The question is which of 10 crystals that contain gallium has a bulk modulus of 54 GPa, within 6 GPa. The bulk modulus is calculated for one candidate at a time with PBEsol in VASP 6.6.1.

The formation energy of each candidate is known from earlier calculations and is listed below.

```
candidate            formation energy (eV/atom)
AlGaIn2O6 (P-6m2)                         −2.10
Al2GaInSb3As (Pm)                         −0.13
Al4GaSb2As3 (I-4m2)                       −0.28
Ga2In3Sb5 (C2)                            −0.09
GaSiO3 (P-31m)                            −2.39
SrGaSnH (P3m1)                            −0.51
ScGaCu2O4 (P-6m2)                         −1.90
Al4GaSb5 (I-4)                            −0.11
ScGa3 (Cu3Au type)                        −0.55
Ga4CoIr3 (Im-3m)                          −0.37
```

In earlier results for crystals that contain gallium, the formation energies and bulk moduli mostly move in opposite directions: a higher formation energy goes with a lower bulk modulus. The search draws on this.

For Ga2In3Sb5, the first candidate, the result is 46 GPa. The result lies below the target. Moving to a lower formation energy, the next candidate is Al2GaInSb3As (−0.13 eV/atom), which gives 52 GPa. The crystal thus meets the target of 54 GPa, and the search concludes.